This search looks for a mean nearest-neighbour distance of 2.57 Å, within 0.01 Å, among 8 crystals of the CsCl type. Each candidate is calculated in turn with WC in SIESTA 5.4.2.

For guidance, the known mean atomic mass of each candidate appears below.

```
candidate  mean atomic mass (u)
TiZn                         57
FeCo                         57
LiPt                        101
VPt                         123
TiNi                         53
TaPt                        188
ZrRu                         96
NbPt                        144
```

Among crystals of the CsCl type, those with a higher mean atomic mass mostly have a larger mean nearest-neighbour distance, according to earlier results. The search uses this trend.

We start with ZrRu, which gives 2.81 Å.

Since the value is above the target, we try TiNi, with a lower mean atomic mass of 53 u. This gives 2.57 Å.

The search is complete after two runs, as this crystal meets the target within the tolerance.